The problem is to find the biaxial strain in the (001) plane at which the density of GaAlAs2 (P-4m2) reaches 4.380 g/cm³, within 0.008 g/cm³. Calculations with PET-OMat-S in UPET are used to answer it. Only the settings -1.6, -0.8, 0, +0.8 and +1.6 % may be used for runs. Intermediate values are not accessible.

At 0 %, the initial run gives 4.323 g/cm³.

We know from physics that stretching a crystal usually lowers its density. With the present value too low, the appropriate next setting is -0.8 %, and the calculation there gives 4.362 g/cm³.

We have moved the right way but have not yet gone far enough. A run at -1.6 % gives 4.402 g/cm³.

The settings -1.6 % and -0.8 % are neighbours, and their results bracket the target of 4.380 g/cm³. Neither result, however, lies within the tolerance. The closer of the two is -0.8 %, with 4.362 g/cm³. A straight line between the two results reaches the target at about -1.16 %.